### Finding a wanted Young's modulus among crystals of space group P3m1 that contain arsenic

The aim is to find, among 11 crystals of space group P3m1 that contain arsenic, one with a Young's modulus of 37.1 GPa ± 4.0 GPa. Candidates are calculated one by one with SevenNet-0 in SevenNet.

The following table gives the mean nearest-neighbour distance of every candidate. The values come from earlier calculations.

```
candidate,mean nearest-neighbour distance (Å)
AlBAsN,1.7843
TiGaInAs3,2.5044
AlIn2Sb2As,2.7041
AlIn2As3,2.5728
Al3SbAs2,2.4956
AlIn2SbAs2,2.6046
Al3AsN2,1.9828
Cd2AsCl,2.6453
Al4As3P,2.4390
Cd2AsBr,2.6690
Cd2AsI,2.7152
```

The choice is guided by earlier results for crystals of space group P3m1 that contain arsenic. In these, the Young's modulus is mostly lower where the mean nearest-neighbour distance is larger.

1. The first candidate is Cd2AsCl. Its Young's modulus comes out at 19.7 GPa.
2. To bring the value up, a crystal with a smaller mean nearest-neighbour distance is chosen. This is TiGaInAs3 (2.5044 Å), which gives 38.3 GPa.

That is within the tolerance, so this crystal is the one sought. The search took two runs.